The target is a basal-plane product of resistivity and mean free path of 13.3 ×10⁻¹⁶ Ω m², with a tolerance of 0.3 ×10⁻¹⁶ Ω m². There are 9 crystals that contain carbon to choose from. We calculate them one at a time, with PBE in VASP. We already know the volume per atom for every candidate from earlier calculations. Here they are.

```
candidate  structure  volume per atom (Å³)
LuGa2Ni2C     I4/mmm                 14.97
TiTaC2          R-3m                 10.73
YGa2Ni2C      I4/mmm                 15.36
Nb2PC           P3m1                 16.91
TiNbCN           R3m                 10.49
TiNbC2          R-3m                 10.73
TaC        rock salt                 11.23
NbSiC2          P3m1                 12.39
CrWMoC2          R3m                 10.99
```

We can use earlier results for crystals that contain carbon. In these, a larger volume per atom usually comes with a larger basal-plane product of resistivity and mean free path. So the volume per atom helps us choose.

We start with TiNbCN. The calculation gives 7.2 ×10⁻¹⁶ Ω m². The result is below what we want. We turn to LuGa2Ni2C, which has a larger volume per atom of 14.97 Å³. Its calculation gives 15.8 ×10⁻¹⁶ Ω m². The target is lower than this. We move to a crystal with a smaller volume per atom. That is NbSiC2, at 12.39 Å³. The result is 12.5 ×10⁻¹⁶ Ω m². After three runs, the search has not found the crystal it was looking for. The search rule and the results so far both point to a volume per atom between 12.39 Å³ and 14.97 Å³. We checked the remaining candidates against this range. None of them falls inside it. For comparison, the closest result was 12.5 ×10⁻¹⁶ Ω m², for NbSiC2.